**A screen of crystals of two elements by density**

Calculations with PET-OMAD-S, run in UPET 0.3.1, are made one candidate at a time to find which of 9 crystals of two elements reaches a density of 2.05 g/cm³, within 0.30 g/cm³.

For every candidate, the mean atomic mass is known in advance and given below.

```
candidate           mean atomic mass (u)
Ge4Sn (C2/m)                       81.85
HfTe2 (CdI2 type)                 144.56
Al2Pd3 (I4/mmm)                    74.64
SiO2 (C2/c)                        20.03
NiGe2 (fluorite)                   67.98
NbW4 (I4/mmm)                     165.65
K3As (P6_3/mmc)                    48.05
AuCl (I4_1/amd)                   116.21
HgSe (zinc blende)                139.78
```

For crystals of two elements, earlier results suggest that the mean atomic mass and the density tend to rise together. Candidates with a higher mean atomic mass are therefore expected to have a higher density. We start with NbW4, which gives 17.15 g/cm³. Too high. A lower mean atomic mass should help, so SiO2 (20.03 u) comes next and yields 2.19 g/cm³. This crystal meets the target within the tolerance, which ends the search after two runs.